Worked example: finding the pressure at which Ti2CS (P6_3/mmc) reaches a chosen volume per atom

In this exercise we ask at which pressure the volume per atom of Ti2CS (P6_3/mmc) reaches 11.84 Å³, within 0.03 Å³. We answer it with PBEsol calculations in GPAW. The available settings are limited to 0, 2.5, 5 and 10 GPa.

The first run, at 0 GPa, gives 12.12 Å³.

The value so far is too high. Since pressure lowers the volume per atom, the next setting should be 5 GPa. It gives 11.83 Å³. This meets the target of 11.84 Å³ within the tolerance, which took two runs in all.